### Screening of crystals of three elements for a target density

The aim was to identify, among 15 crystals of three elements, a crystal whose density equals 2.03 g/cm³ to within 0.50 g/cm³. Calculations at the PBE level were run with VASP 6.6.1 for one candidate at a time. Known values of the mean atomic mass for the candidates are listed as follows.

| candidate | mean atomic mass (u) |
|---|---|
| Fe2Co2Au3 (I4mm) | 117.2 |
| Ta2Cu2O7 (C2/m) | 54.6 |
| CrWO2 (P-6) | 67.0 |
| Ta3W2C5 (I4/mmm) | 97.1 |
| ZrNbN2 (P-6m2) | 53.0 |
| ZrCo2Si6 (P-3m1) | 42.0 |
| NaW2S4 (P2/m) | 74.1 |
| W3Mo5N8 (Cm) | 71.5 |
| Ta2GeSn (P3m1) | 138.3 |
| TaCo2Ni (Pmm2) | 89.4 |
| Li3PS4 (I-42m) | 22.5 |
| LiAgCl3 (R3c) | 44.2 |
| K8Se3S (Pm-3m) | 48.5 |
| TiWN2 (R-3m) | 64.9 |
| Hf3RuN4 (R-3m) | 86.6 |

The selection is guided by earlier results for crystals of three elements, in which a higher mean atomic mass mostly went with a higher density. CrWO2 was calculated first, yielding a density of 10.06 g/cm³. Since the last result was too high, a candidate with a lower mean atomic mass was taken. For ZrCo2Si6 (42.0 u), 4.73 g/cm³ was obtained. Drawing a straight line through the previous two results pointed to a mean atomic mass of about 29.3 u. Among those left, Li3PS4 (22.5 u) was closest. Its result was 1.89 g/cm³. This crystal is therefore the one that was sought, and the search is ended.